For TiCrAlC (P-3m1), the goal is a volume per atom of 12.8 Å³ within 0.1 Å³, and PBE calculations in VASP 6.6.1 are used to find the biaxial strain in the (0001) plane that achieves it. Runs were possible at -2, -1, 0, +1 and +2 % and at no other settings, which limits the question to these points.

The first run, at -1 %, gives 12.3 Å³.

The value so far was too low. Because stretching a crystal usually gives it more volume, the next run used 0 %, which gave 12.5 Å³.

Continuing in the same direction, a run at +2 % gives 12.8 Å³, since the last step had not gone far enough.

This lies within the tolerance, so the search ends here.